## Search among point defects in crystals that contain tin for a target maximum gap near the Fermi level

Target: a maximum gap near the Fermi level of 1.2 eV, within 0.2 eV. Candidates: 12 point defects in crystals that contain tin. Method: r2SCAN in the unnamed plane-wave code, one candidate per run. Known values of the distance to the site's neighbours, from previous calculations, for all candidates:

| candidate | crystal structure | defect | mean distance to neighbours (Å) |
|---|---|---|---|
| SnS | Pnma | C-doped, cell of 32 atoms | 2.188 |
| Ge3Sn3N8 | Pm | Sb-doped, cell of 28 atoms | 2.023 |
| Si12Ge3Sn | Cm | Al-doped, cell of 48 atoms | 2.432 |
| SrSnB2O6 | R-3 | In-doped, cell of 40 atoms | 2.144 |
| Sn4Se7S | – | Bi-doped, sheet, cell of 36 atoms | 2.999 |
| Si3SnO8 | Immm | Ga-doped, cell of 48 atoms | 1.951 |
| Sn3Se5S | – | Cl-doped, sheet, cell of 27 atoms | 2.812 |
| ZnSnF6 | R-3 | Ga-doped, cell of 32 atoms | 1.905 |
| Sn3TeSe8 | – | P-doped, sheet, cell of 36 atoms | 2.581 |
| Zn2GeSnO6 | R3 | Sb-doped, cell of 40 atoms | 2.003 |
| SnS2 | Fd-3m | Se-doped, cell of 24 atoms | 2.546 |
| Ge2SnTe2Se | Cm | In-doped, cell of 24 atoms | 3.103 |

Earlier results for point defects in crystals that contain tin show that those with a larger distance to the site's neighbours mostly have a smaller maximum gap near the Fermi level. This guides the choice of candidates.

For In-doped SrSnB2O6, the first candidate, the maximum gap near the Fermi level is 4.4 eV.

Too high. A crystal with a larger distance to the site's neighbours is chosen, Bi-doped Sn4Se7S (2.999 Å), and gives 0.3 eV.

A straight line through the last two results puts the target at a distance to the site's neighbours of about 2.811 Å. Of the remaining candidates, Cl-doped Sn3Se5S comes nearest (2.812 Å) and gives 1.2 eV.

With this result inside the tolerance, the crystal is identified and the search is complete after three runs.